Screening films with (100) faces that contain palladium by maximum atomic spin moment

Which of 10 films with (100) faces that contain palladium has a maximum atomic spin moment of 0.86 μB, within 0.05 μB? To answer this, we calculated the maximum atomic spin moment of the candidates one at a time, with LDA in SIESTA. We took the crystal structures as relaxed earlier with PBEsol. Earlier calculations have already given the density of states near the Fermi level for every candidate, and these values are collected in the following table.

| candidate | crystal structure | film | DOS within 0.2 eV of the Fermi level (states/eV per atom) |
|---|---|---|---|
| FeCo2Pd2(100) | C2/m | 10.9 Å | 1.1 |
| Co4NiPd2(100) | – | 10 Å, Ni at the surface | 1.2 |
| NiPd(100) | C2/m | 12.8 Å | 1.7 |
| Ni3Pd(100) | Pmmn | 8.3 Å | 2.0 |
| CoPd(100) | Pmmn | 9.2 Å | 1.1 |
| Co4Pd2Pt(100) | – | 10 Å, Pt at the surface | 1.1 |
| Ni5Pd2(100) | C2/m | 4.0 Å | 2.2 |
| Co4Pd2Ir(100) | – | 10 Å, Ir at the surface | 1.2 |
| Co4Pd3(100) | – | 10 Å, Pd at the surface | 1.1 |
| Co3Pd(100) | Imm2 | 7.7 Å | 1.2 |

Since earlier work on films with (100) faces that contain palladium found that a higher density of states near the Fermi level usually accompanies a smaller maximum atomic spin moment, the candidates were chosen with this in mind.

The search opened with CoPd(100), which gave 2.04 μB.

This is too high, so we turned next to a crystal with a higher density of states near the Fermi level, namely NiPd(100), whose density of states near the Fermi level is 1.7 states/eV per atom. It gave 0.85 μB.

The search therefore stopped with this crystal as the one being looked for.